For CSO (R3m), the energy of the first bright exciton depends on the pressure. Runs with G0W0+BSE in VASP 6.6.1 are used to find where it equals 7.1 eV, within 0.1 eV. The crystal structures had been relaxed beforehand with a different method, HSE06+D3. The settings open to calculation are 0, 1.5, 3 and 4.5 GPa.

The search starts at 0 GPa, where the value is 7.6 eV.

The opening run sat at one end of the range of settings. Its value is too high. This leaves only the settings on one side. The search continues with 3 GPa, which yields 7.1 eV.

The result falls within the tolerance around the target. The search is complete after two runs.